Locating a desired linear thermal expansion coefficient at 300 K among crystals that contain barium

Here the aim was a linear thermal expansion coefficient at 300 K of 11.30 ×10⁻⁶/K, within 0.30 ×10⁻⁶/K, among 10 crystals that contain barium. Each candidate was calculated in turn at the PBEsol level in Quantum ESPRESSO 7.5. Below, the candidates are listed together with their bulk modulus, taken from earlier calculations.

```
candidate	structure	bulk modulus (GPa)
BaZn2Si2	I4/mmm	71.37
BaSrCl4	P4/mmm	35.73
BaSi	Cmcm	36.28
Ba4Se3S	Pm-3m	41.78
BaZn	R-3m	25.32
BaSrCd4As4	C2/m	52.38
Ba2MgWO6	Fm-3m	135.28
BaPt2	cubic Laves	126.15
BaCd2As2	P-3m1	52.32
Ba2CuIO2	R-3m	43.91
```

The choice of the next candidate was based on earlier results for crystals that contain barium, in which a higher bulk modulus mostly accompanies a smaller linear thermal expansion coefficient at 300 K.

We began with BaZn2Si2, whose linear thermal expansion coefficient at 300 K comes out as 14.32 ×10⁻⁶/K. Being too high, the value calls for a higher bulk modulus. For BaPt2, with 126.15 GPa, the result is 11.20 ×10⁻⁶/K. With this result within the tolerance, the crystal meets the target of 11.30 ×10⁻⁶/K, and no further candidates were examined.